Selecting a crystal by its minimum direct gap from among crystals of space group P-4m2

Which of the 8 crystals of space group P-4m2 reaches a minimum direct gap of 0.4 eV, within 0.1 eV? The candidates are calculated in turn with PBE, using Quantum ESPRESSO. The table below lists the mean nearest-neighbour distance of every candidate, taken from earlier calculations.

```json
[
  {"candidate": "ZnCdTe2", "mean nearest-neighbour distance (Å)": 2.7363},
  {"candidate": "LaNbO4", "mean nearest-neighbour distance (Å)": 2.1620},
  {"candidate": "TiGeO4", "mean nearest-neighbour distance (Å)": 1.8573},
  {"candidate": "LuSbN2F2", "mean nearest-neighbour distance (Å)": 2.0956},
  {"candidate": "YAlN2", "mean nearest-neighbour distance (Å)": 2.0436},
  {"candidate": "AlGa3P4", "mean nearest-neighbour distance (Å)": 2.3823},
  {"candidate": "ZnCdSe2", "mean nearest-neighbour distance (Å)": 2.5439},
  {"candidate": "Zr3HfSe8", "mean nearest-neighbour distance (Å)": 2.6939}
]
```

The choice is guided by earlier results for crystals of space group P-4m2, which show that those with a larger mean nearest-neighbour distance mostly have a smaller minimum direct gap. The search opens with ZnCdSe2. Its minimum direct gap is 0.7 eV. The result exceeds the target. The next candidate therefore has a larger mean nearest-neighbour distance: Zr3HfSe8 (2.6939 Å), which gives 0.4 eV. This crystal is therefore the one that was sought, and the search ends here.